## Controlling the lattice parameter a of MgS (P6_3mc) with the pressure

The question is at which pressure the lattice parameter a of MgS (P6_3mc) reaches 3.988 Å, within 0.006 Å. I answered it with CHGNet 0.3.0 calculations in the chgnet package. Runs are restricted to the following settings: 0, 1.5, 3, 4.5 and 6 GPa.

I started at 0 GPa, which gives 4.033 Å. So far the value is too high. The next setting follows from the fact that pressure usually shortens the lattice parameters, which points to 1.5 GPa. Its result is 3.990 Å. This is close enough to 3.988 Å, and the search ends after two runs.